The objective was a Young's modulus of 193.69 GPa, within 6.00 GPa, from one of 11 crystals that contain lead. Candidates were calculated one after another in UPET 0.3.1 with PET-OMat-S. The volume per atom of each candidate was already known from earlier calculations and is listed below.

| candidate | structure | volume per atom (Å³) |
|---|---|---|
| La2Pb | P6_3/mmc | 33.19 |
| Si4Ge3SnPbC3 | Cm | 17.77 |
| V3Mn3SnPb | P3m1 | 14.80 |
| HfNiPb | half-Heusler | 19.88 |
| VPb2AsO6 | P4/mmm | 12.45 |
| LaPb2BiO6 | R-3 | 17.18 |
| Si9Pb | R3m | 22.10 |
| CdSnPbSe3 | Cm | 27.35 |
| Ge2PbC3 | P3m1 | 14.34 |
| Si3Ge5Pb3C | P3m1 | 24.95 |
| HgPbTe2 | P4/mmm | 32.54 |

Among crystals that contain lead, earlier data showed volume per atom and Young's modulus mostly moving in opposite directions: a larger volume per atom usually meant a lower Young's modulus. Candidates were picked accordingly.

1. Si3Ge5Pb3C was calculated first. Its Young's modulus came out at 68.16 GPa.
2. To bring the value up, a smaller volume per atom was needed. VPb2AsO6, at 12.45 Å³, was calculated and returned 190.24 GPa.

This crystal satisfied the criterion, and the search was closed.